## Candidates with a given minimum direct gap from crystals that contain aluminium

Among 12 crystals that contain aluminium, one with a minimum direct gap within 0.100 eV of 3.417 eV is sought. Calculations with r2SCAN+rVV10 in VASP are run for one candidate at a time.

The table below lists the volume per atom of each candidate, taken from earlier calculations.

```
candidate	structure	volume per atom (Å³)
Al6AsN5	R32	14.20
AlGaIn2Sb4	P-42m	31.73
YAlO3	R-3c	10.02
GaAlN2	P-4m2	10.86
Al2SbP	P-4m2	24.52
AlGa2P2N	Imm2	16.56
LaAlO3	cubic perovskite	10.77
AlGaAg2S4	I-4	21.05
LiAlTe2	P3m1	26.23
LaLuAl2O6	P-3m1	12.30
AlBN2	C2/m	10.91
InAlSb2	P-4m2	31.89
```

Among crystals that contain aluminium, a larger volume per atom has mostly gone with a smaller minimum direct gap in earlier results, and the search uses this as a guide.

First in line is Al6AsN5, with a minimum direct gap of 1.038 eV.

Too low. The search turns to LaAlO3, whose volume per atom of 10.77 Å³ is smaller, and finds 4.113 eV.

By a linear estimate from the last two results, the target corresponds to a volume per atom of about 11.55 Å³. Among those left, AlBN2 is nearest with 10.91 Å³. It gives 3.471 eV.

The search ends here, since this crystal meets the target of 3.417 eV.